We look for the crystal among 14 crystals of space group P-4m2 whose bulk modulus is 236.3 GPa, within 4.0 GPa, and calculate the bulk modulus of one candidate at a time with PET-MAD-S 1.6+D3(BJ) in UPET.

The following table reports the volume per atom of each candidate as known from earlier calculations.

| candidate | volume per atom (Å³) |
|---|---|
| Cd2SeS | 26.607 |
| Hg2SeS | 27.451 |
| Li2Zn2AsP | 15.888 |
| Zn2SeS | 20.779 |
| GaIn5Sb6 | 33.395 |
| MgHgS2 | 23.937 |
| GaIn2As2P | 25.178 |
| Mg2ZnCdTe4 | 32.045 |
| In4SbAsP2 | 28.102 |
| Ba2Hf2N3F3 | 15.348 |
| Al2SbAs | 25.727 |
| GePbC2 | 14.912 |
| B2PN | 8.526 |
| MgZnCl4 | 24.589 |

The search draws on a trend among crystals of space group P-4m2: in earlier results, those with a larger volume per atom mostly show a lower bulk modulus. We begin with Al2SbAs and obtain 59.8 GPa. Since the value is too low, the search moves to GePbC2, whose volume per atom is smaller at 14.912 Å³. Its result is 130.7 GPa. To raise the result, the next candidate is B2PN, whose volume per atom of 8.526 Å³ is smaller. It gives 238.8 GPa. With this result, the search has found the crystal it looks for.